## Finding the biaxial strain in the (001) plane that gives Ba2TiSnO6 (Fm-3m) a prescribed strain normal to the plane

The strain normal to the plane of Ba2TiSnO6 (Fm-3m) is to be brought to 0.732 %, with a tolerance of 0.100 %, by varying the biaxial strain in the (001) plane. All values are obtained from PBE calculations in VASP. Calculations can be carried out at the following settings only: -2, -1, +1 and +2 %.

First, the calculation is carried out at +1 %. The result is −0.673 %. It is known that a crystal that is stretched in a plane usually gets thinner across it. With the current value too low, the setting is therefore moved to −2 %, and 1.487 % is obtained. A straight line through the last two runs reaches the target at about −1.0 %. The nearest available setting is −1 %, which gives 0.723 %. The result agrees with the target within the tolerance, so the search is stopped after three runs.